Exercise: which of 11 crystals that contain nitrogen has a band gap of 0.51 eV, within 0.10 eV? The band gap is calculated with HSE06 in the unnamed code, one candidate at a time. Structure relaxation was done earlier, with PBE.

For every candidate we already know the mean atomic mass. The table gives it.

| candidate | structure | mean atomic mass (u) |
|---|---|---|
| ZrCrMoN3 | P3m1 | 46.9 |
| SiGe3Sn2N8 | Pm | 42.5 |
| InN | wurtzite | 64.4 |
| TaN | WC type | 97.5 |
| Sc3GaN4 | P-43m | 32.6 |
| Fe14CoNiN4 | I4/mmm | 47.8 |
| GaIn3N4 | P-43m | 58.8 |
| GaIn2As2N | Imm2 | 77.2 |
| CrW4MoN6 | P1 | 80.6 |
| YSc2Al3N6 | Cm | 28.7 |
| Sc4GaN5 | R-3m | 32.0 |

Earlier results for crystals that contain nitrogen show that those with a higher mean atomic mass mostly have a smaller band gap. We use this to choose the next candidate.

1. We start with CrW4MoN6. The result is 0.00 eV.
2. This is too low. So we pick a crystal with a lower mean atomic mass: GaIn2As2N, with 77.2 u. It gives 0.00 eV.
3. The value is below the target. The next candidate should have a lower mean atomic mass. We take InN, whose mean atomic mass is 64.4 u. The result is 0.56 eV.

This crystal is the one we were looking for.